**Searching crystals that contain potassium for a target transverse speed of sound**

There are 9 crystals that contain potassium to choose from. We want a transverse speed of sound of 3.933 km/s, with a tolerance of 0.100 km/s. The unnamed code computes one candidate at a time with r2SCAN. The volume per atom of every candidate is known from earlier calculations. It is shown below.

| candidate | structure | volume per atom (Å³) |
|---|---|---|
| KLaSn2O6 | Pmm2 | 13.38 |
| K2TaSbO6 | Fm-3m | 12.55 |
| KPdF3 | cubic perovskite | 15.22 |
| KMgBi | P4/nmm | 33.65 |
| KAg2Cl3 | Immm | 24.08 |
| KSnSb | P6_3mc | 36.81 |
| K3NaTe2O8 | P-3m1 | 17.34 |
| KLaZr2O6 | P4/mmm | 14.11 |
| RbKBr2 | P4/mmm | 33.30 |

We limit the rule to crystals that contain potassium. For these, earlier results show that a larger volume per atom mostly means a lower transverse speed of sound. The next candidate is chosen accordingly.

1. The search begins with KAg2Cl3. It gives 1.423 km/s.
2. This is too low. So a crystal with a smaller volume per atom comes next. That is K2TaSbO6, with a volume per atom of 12.55 Å³. It gives 4.572 km/s.
3. The last two results define a straight line. It reaches the target at a volume per atom of roughly 14.89 Å³. The nearest candidate left is KPdF3, at 15.22 Å³, which gives 2.174 km/s.
4. Draw a straight line through the last two points. It meets the target near a volume per atom of 13.26 Å³. KLaSn2O6 is closest, at 13.38 Å³, and yields 3.870 km/s.

That is the crystal we wanted. The search took four runs.